This section searches 10 crystals that contain nitrogen for a crystal with a mean nearest-neighbour distance of 2.65 Å, allowing a deviation of 0.03 Å. Calculations with r2SCAN+D3(BJ) in VASP are carried out for one candidate after another. For all candidates, the mean atomic mass is available in advance, as shown below.

```
candidate,structure,mean atomic mass (u)
GaB2PN2,P3m1,25
Al2PN,P-6m2,25
GaB2N3,R32,22
InBPN,R3m,43
GaB4As2N3,Cm,30
Ga2PN,P3m1,46
TiN2O6F2,P-3m1,19
AlN,P4_2/mnm,20
ZnCN2,R-3m,26
LaN,rock salt,76
```

Earlier results for crystals that contain nitrogen indicate that the mean atomic mass and the mean nearest-neighbour distance mostly rise together. Candidates with a higher mean atomic mass are therefore expected to have a larger mean nearest-neighbour distance.

1. The search begins with GaB2N3, and the calculation gives 1.53 Å.
2. This is too low, so the next candidate should have a higher mean atomic mass: Ga2PN, with 46 u. It gives 2.11 Å.
3. The result lies below the target, so the search turns to LaN, whose mean atomic mass of 76 u is higher. Its calculated value is 2.64 Å.

That result is within the tolerance, so this is the crystal that was sought.